### Finding the pressure that gives Ge2Sn2Se3S (Pm) a desired minimum direct gap

This section seeks the pressure at which Ge2Sn2Se3S (Pm) attains a minimum direct gap of 1.876 eV, to within 0.006 eV, using PBEsol0 as implemented in VASP 6.6.1. The crystal structures used in these calculations had previously been relaxed with rev-vdW-DF2. Calculations are available only at 0, 1, 2, 3 and 4 GPa, so the answer can be given only in terms of these settings.

The search begins at 0 GPa, where the calculation yields 1.979 eV.

With the first run at one end of the range producing a value that was too high, only settings lying on one side were left to examine. Of these, 2 GPa came next, and the result was 1.899 eV.

A linear estimate based on the last two runs puts the target near 2.6 GPa. Since the closest setting available is 3 GPa, the run is made there, with a result of 1.876 eV.

No further calculation is required, as this result already lies within the tolerance.